Goal: find which of 13 crystals that contain copper comes to a transverse speed of sound of 2.46 km/s, within 0.07 km/s. I ran MACE-MPA-0 in MACE, one candidate after another.

The candidates, with their known mean atomic mass:

```
candidate           mean atomic mass (u)
YCoCu (Imma)                       70.46
Al2CoCu (P2/m)                     44.11
NiCu6 (C2/m)                       62.85
Cu3AgRh2 (Pm)                      84.05
CuHgTeS (P-4m2)                   105.95
Cu3Sb2P4 (P-43m)                   62.01
MnCuHg2 (P4/mmm)                  129.92
TiAlCu2 (P4mm)                     50.49
CoCu (R-3m)                        61.24
Cu2Ag3 (P4/nmm)                    90.14
InCuSn2O6 (R3)                     51.18
MnFeNiCu (Pmmm)                    58.26
NiCu3 (Cu3Au type)                 62.33
```

Earlier results for crystals that contain copper show that those with a higher mean atomic mass mostly have a lower transverse speed of sound. I used this to guide the choice.

I began with InCuSn2O6 and got 2.63 km/s. To bring the value down I chose MnFeNiCu, with a higher mean atomic mass (58.26 u). It gives 3.09 km/s. The result for MnFeNiCu moved away from the target, against the rule of thumb, so mean atomic mass is not all that counts. I continued the search. To bring the value down I chose Cu2Ag3, with a higher mean atomic mass (90.14 u). It gives 1.71 km/s. The linear estimate from the last two points gives a mean atomic mass of about 72.81 u. Of the remaining crystals, YCoCu comes closest at 70.46 u, with 2.13 km/s. That is too low, so next is a crystal with a lower mean atomic mass: CoCu, with 61.24 u. It gives 2.94 km/s. A straight line through the last two results puts the target at a mean atomic mass of about 66.70 u. The nearest candidate left is NiCu6 (62.85 u), and it gives 2.42 km/s. This crystal is the match, and the search is finished after six runs.